Finding the biaxial strain in the (001) plane that gives ZrPtGe (half-Heusler) a target volume per atom

We look for the biaxial strain in the (001) plane that brings the volume per atom of ZrPtGe (half-Heusler) to 19.599 Å³, with a tolerance of 0.040 Å³. Each run uses r2SCAN in VASP. Only the settings -4.5, -3, -1.5 and 0 % are available for runs.

The first run, at -4.5 %, gives 18.848 Å³. The current value is too low. From physics we know that stretching a crystal usually gives it more volume, so -3 % is the sensible next choice. It yields 19.079 Å³.

A straight line through the last two runs reaches the target at about +0.4 %. The nearest available setting is 0 %, which gives 19.576 Å³. This lies within the tolerance, so the search stops.